Using PBEsol in GPAW, we searched for the biaxial strain in the (0001) plane at which the mean nearest-neighbour distance of ZnSnO3 (R-3) equalled 2.048 Å within 0.001 Å. Calculations were limited to the settings 0, +1, +2 and +3 %.

The search started with a run at 0 %, which gave 2.031 Å.

The result so far was too low. Since stretching a crystal usually moves its atoms apart, the next run used +1 %, which gave 2.039 Å.

According to a straight line through the two latest points, the target lay near +2.1 %. A run at +2 %, as close to this as possible, gave 2.048 Å.

This fell within the tolerance, so the search was complete after three runs.

Each of the runs above appears in the table below, listed in the order of calculation.

```
strain (%)  mean nearest-neighbour distance (Å)
0                                         2.031
1                                         2.039
2                                         2.048
```